# Searching films with (100) faces for a target ionisation energy

The question is which of 12 films with (100) faces has an ionisation energy of 7.7 eV. A tolerance of 0.1 eV is allowed. Each candidate is calculated one at a time with PBE in GPAW.

The mean nearest-neighbour distance of every candidate is known from earlier calculations. It is shown below.

```
candidate        crystal structure    film  mean nearest-neighbour distance (Å)
Al2GaAs3(100)                 Imm2   6.1 Å                               2.4728
AlGaS3(100)                   C2/m  22.7 Å                               2.3311
NbSi2BiO8(100)               I-4m2  10.3 Å                               1.7416
Pb3TeSe2(100)                 Immm  12.8 Å                               2.9481
Si3GeC2(100)                    C2  15.2 Å                               1.9831
HfO2(100)                   Pca2_1  10.5 Å                               2.0230
SnSiO4(100)                    I-4   5.3 Å                               1.7171
AlGa2SbAs2(100)              I-4m2   8.4 Å                               2.5116
Na5I2Cl3(100)                 C2/m   6.1 Å                               2.6886
ZrO2(100)                   Pca2_1   5.3 Å                               2.0112
In2AsN(100)                 Pmn2_1   5.8 Å                               2.2564
Ga5Sb2As3(100)                  C2  18.8 Å                               2.5511
```

Earlier results for films with (100) faces show a pattern. Those with a larger mean nearest-neighbour distance mostly have a lower ionisation energy. This guides the choice.

First candidate: AlGaS3(100), with an ionisation energy of 6.0 eV.

This is too low. So a crystal with a smaller mean nearest-neighbour distance comes next. That is NbSi2BiO8(100), with a mean nearest-neighbour distance of 1.7416 Å. It gives 6.6 eV.

The value is too low. We choose SnSiO4(100), whose mean nearest-neighbour distance is smaller, at 1.7171 Å. It returns 7.7 eV.

This crystal meets the target of 7.7 eV. The search stops here.